The goal is a volume per atom of 15.34 Å³ for BaZrHfPbO6 (Pmmm), within 0.04 Å³, by adjusting the biaxial strain in the (001) plane. The runs below were done with PET-OMat-S in UPET. The set of settings is fixed at -1.5, 0, +1.5 and +3 %, and runs outside that set are not possible.

I started at 0 %, which gives 14.76 Å³.

The value so far is too low. Since stretching a crystal usually gives it more volume, the next setting to try is +3 %, which gives 15.33 Å³. That falls within the tolerance around the target, which ends the search.